# A crystal with the wanted effective hole mass among crystals of four elements

This report tracks a search among 15 crystals of four elements for an effective hole mass of 0.909 mₑ within 0.060 mₑ, using HSE06 in the unnamed code, one candidate per run.

The table lists the band gap of each candidate as obtained in earlier calculations.

```
candidate            band gap (eV)
Cu2B2Te3S (C2)               1.627
YCuSeO (P4/nmm)              2.392
GaCu2BSe4 (I-4)              2.120
SrCaGe2O6 (Pmma)             2.423
Cd2Ge2AsP3 (C2)              1.355
ZrMnIrSi (F-43m)             1.732
ScGa2InS6 (Imm2)             1.100
Mg2GeSnS6 (R3)               2.083
SrMnTeO6 (P312)              4.024
ZrMnIrGe (F-43m)             1.515
In3AgAs2Se2 (P-4m2)          0.476
Cu2HgGeTe4 (I-42m)           0.433
SrMoTeO6 (P312)              1.788
InCuSeS (Pm)                 0.922
ZnCd2HgSe4 (Cm)              1.131
```

Among crystals of four elements, a larger band gap has mostly gone with a larger effective hole mass in earlier results, and the choice follows this.

We start with ScGa2InS6. Its effective hole mass comes out as 0.468 mₑ. Below target. The next candidate, Cu2B2Te3S, has a larger band gap of 1.627 eV and gives 0.236 mₑ. The result for Cu2B2Te3S runs against the rule of thumb, showing that band gap is not the only factor. We continue. Since the value is too low, we pick SrCaGe2O6, whose band gap is larger at 2.423 eV. The result is 0.930 mₑ. This crystal fits the target within tolerance, so the search stops here.